Which of 10 crystals that contain tin has a Fermi velocity of 7.6 ×10⁵ m/s, within 0.3 ×10⁵ m/s? To find out, we calculate the Fermi velocity with PBEsol in SIESTA 5.4.2, one candidate at a time.

We begin with what earlier calculations tell us: the mean nearest-neighbour distance of every candidate, shown in the table below.

| candidate | mean nearest-neighbour distance (Å) |
|---|---|
| VSnPbC (P3m1) | 2.2260 |
| AuPdSn2 (P-3m1) | 2.7593 |
| AuPtSn2 (P-3m1) | 2.7545 |
| Ge2SnAs (Pmm2) | 2.7832 |
| InNi2Sn (Heusler) | 2.7134 |
| CuSn (P4/nmm) | 2.6694 |
| InPtSn (half-Heusler) | 2.7880 |
| Fe3Sn (Cu3Au type) | 2.6598 |
| ZnSnBiP (Pmm2) | 2.5383 |
| PtSn2 (fluorite) | 2.8007 |

For crystals that contain tin, earlier results show that the mean nearest-neighbour distance and the Fermi velocity mostly rise together, so that a larger mean nearest-neighbour distance goes with a higher Fermi velocity. We used this trend to pick the next candidate. We begin the search with VSnPbC and obtain a Fermi velocity of 2.6 ×10⁵ m/s. That is too low. The next candidate should have a larger mean nearest-neighbour distance, so we choose ZnSnBiP, with 2.5383 Å, and obtain 4.1 ×10⁵ m/s. That lies below the target, so we move to AuPtSn2, which has a larger mean nearest-neighbour distance of 2.7545 Å. The calculation gives 7.8 ×10⁵ m/s. So this is the crystal that was sought, and the search ends at this point.